Question: for which biaxial strain in the (100) plane is the density of TaCo2Rh (P4/mmm) equal to 13.331 g/cm³, within 0.020 g/cm³? I settle it with calculations at the PBEsol level in VASP. I can only carry out calculations at -3, -2, -1 and 0 % and at no other setting.

I start at -1 %, which gives 13.481 g/cm³. With the value too high, I use the fact that stretching a crystal usually lowers its density and pick 0 % next. This gives 13.341 g/cm³. This satisfies the tolerance, so no further run is needed.